CaMg3Se4 (Cm): vary pressure until the volume per atom is 25.812 Å³ (tolerance 0.200 Å³). Calculated with HSE06 using the unnamed plane-wave code. Runs are available only at 0, 1, 2 and 3 GPa.

Start at 0 GPa. Result: 28.504 Å³. Because pressure lowers the volume per atom, a value that is too high calls for a step toward 1 GPa. Run at 1 GPa: 25.860 Å³. The result is close enough to 25.812 Å³. Search ends.